### Determination of the pressure at which In (I4/mmm) attains a specified Drude plasma energy

This record addresses the following question: at which pressure does the Drude plasma energy of In (I4/mmm) reach 10.975 eV, within 0.020 eV? The answer is determined by calculations with WC in SIESTA. Calculations are available only at the following settings: 0, 0.5, 1 and 2 GPa.

A first calculation at 0 GPa gives 10.557 eV. A value that is too low at the outermost setting leaves only one direction open. This was the outcome of the first run, and the search continued with 0.5 GPa, which gave 10.668 eV. A straight line through the last two runs reaches the target at about 1.88 GPa. The nearest available setting is 2 GPa, which gives 10.987 eV. As the result falls within the tolerance, the search is complete.